The task is to determine at which biaxial strain in the (001) plane the in-plane stress of LiH (rock salt) comes to 2.041 GPa within 0.200 GPa. Each run is a PET-OMAD-S calculation in UPET 0.3.1. The setting cannot be varied freely here, because results can be obtained at -2, -1, +1 and +2 % and at no other values.

A first calculation at -2 % yields -1.994 GPa. So far the value is too low. Since more stretching needs more tensile stress, the next setting should lie on the side that corrects this, and we therefore try +1 %, which gives 1.016 GPa. If the last two results are joined by a straight line, the target falls at about +2.0 %. We calculate at +2 %, the available setting nearest to it, and get 2.001 GPa. This falls within the tolerance, and with it the search ends after three runs in all.